### Searching films that contain sulfur for a chosen electron affinity

The question was which of 14 films that contain sulfur had an electron affinity of 5.377 eV, within 0.100 eV. We calculated the electron affinity one candidate at a time, with rSCAN in VASP 6.6.1. The geometries came from an earlier relaxation with r2SCAN. Earlier calculations had already given us the band gap of all the candidates. They are listed here.

\begin{tabular}{lrrr}
\hline
candidate & crystal structure & film & band gap (eV) \\
\hline
K4HfCS6(010) & Imm2 & 5.7 Å & 2.18 \\
SrSnS2(010) & P2\_1/c & 17.5 Å & 1.84 \\
ZrSnS4(110) & Imma & 7.7 Å & 1.15 \\
CsLiS(11-20) & P6\_3/mmc & 8.5 Å & 2.53 \\
ZnCu2GeSe2S2(110) & Pmn2\_1 & 10.0 Å & 1.26 \\
LaSO(110) & Cmce & 13.4 Å & 2.07 \\
SrAgSF(100) & P4/nmm & 8.1 Å & 1.25 \\
Zn3TeSeS(100) & Imm2 & 8.1 Å & 1.98 \\
NaYS2(11-20) & R-3m & 5.9 Å & 2.01 \\
ZrSO(100) & P4/nmm & 9.0 Å & 1.92 \\
Zn2BeS3(11-20) & P3m1 & 7.3 Å & 3.52 \\
NaBiS2(11-20) & R-3m & 4.1 Å & 2.61 \\
Pb4Te3S(100) & C2/m & 21.8 Å & 1.04 \\
Mg3Se2S(11-20) & P3m1 & 8.3 Å & 3.43 \\
\hline
\end{tabular}

We relied on a trend from earlier results for films that contain sulfur: a larger band gap mostly came with a smaller electron affinity.

First up was NaYS2(11-20). Its electron affinity was 2.765 eV. With the result below the target, we chose ZrSnS4(110), which had a smaller band gap at 1.15 eV, and got 5.340 eV. So this crystal was the one, and the search ended.